Among 8 crystals that contain caesium, the one with a mean nearest-neighbour distance of 3.6133 Å, within 0.0300 Å, was sought by calculating one candidate after another with PBE+D3(BJ) in Quantum ESPRESSO. Each candidate's mean atomic mass, available before the search, appears in the table below.

```
candidate	structure	mean atomic mass (u)
CsCl	rock salt	84.2
CsI	rock salt	129.9
CsF	rock salt	76.0
CsClO4	F-43m	38.7
CsBr	rock salt	106.4
CsP2	cubic Laves	65.0
CsBi2	cubic Laves	183.6
Cs2HgTe	Heusler	148.5
```

For crystals that contain caesium, previous results indicate that the mean nearest-neighbour distance is mostly larger when the mean atomic mass is higher, and the search made use of this. The first candidate is CsClO4, whose mean nearest-neighbour distance comes out as 1.7829 Å. Since the result lies below the target, the next candidate has a higher mean atomic mass. It is CsBi2, at 183.6 u, and it gives 3.6110 Å. That matches 3.6133 Å within the tolerance, so this crystal is the one being looked for.